## Controlling the band gap of CdSiAsP (Cc) with the share of Si replaced by Ge

The task is to find the share of Si replaced by Ge that gives CdSiAsP (Cc) a band gap of 0.964 eV within 0.060 eV. Each run is an LDA calculation in PySCF. These runs start from structures that had already been relaxed with HSE06. Calculations can only be done at 0, 25, 50 and 75 %.

Starting at 0 %, the result is 1.093 eV. The opening run was at the limit of the settings and gave too high a value. All other settings are therefore on the same side, and 50 % came next. It returned 0.585 eV.

With the target between the values at 0 % and 50 %, the next setting is 25 %. The result there is 0.788 eV. There is no setting between 0 % and 25 %, and the target of 0.964 eV sits between their results without either being within the tolerance. The closest is 0 %, giving 1.093 eV. A linear estimate for the target is about 11 %.